The question here is which share of Cr replaced by W brings the density of states near the Fermi level of Cr3Pt (Pm-3n) to 1.182 states/eV per atom, within 0.030 states/eV per atom. We answer it with optB86b-vdW calculations in VASP. These calculations start from structures that had already been relaxed with another method, PBEsol. The choice is limited to the settings that can actually be calculated, namely 0, 33.3, 50, 83.3 and 100 %.

At 50 %, the first calculation comes out at 1.052 states/eV per atom. The value is below the target, and it is not yet clear which way the setting should change. At 0 % the result is 1.400 states/eV per atom. The last two runs, joined by a straight line, reach the target at roughly 31 %. So the next run is at 33.3 %, the nearest setting available, giving 1.172 states/eV per atom. That is within the tolerance, so the search ends here after three runs.